To find the strain along [0001] under uniaxial stress at which GaBAs2 (R3m) has a volume per atom of 18.995 Å³, within 0.020 Å³, a series of PET-OMat-S calculations was run in UPET. Runs can be performed at -1.5, 0, +1.5 and +3 %, and at no settings in between.

The search begins at 0 %, with a result of 18.684 Å³. At this point the result is too low. It is known that stretching a crystal usually gives it more volume. This points the search toward +1.5 %, where the value is 18.839 Å³. A linear estimate from the last two results places the target near +3.0 %, so the next run is at +3 %, the closest available setting. It yields 19.000 Å³. That value is close enough to the target of 18.995 Å³, and no further runs are needed.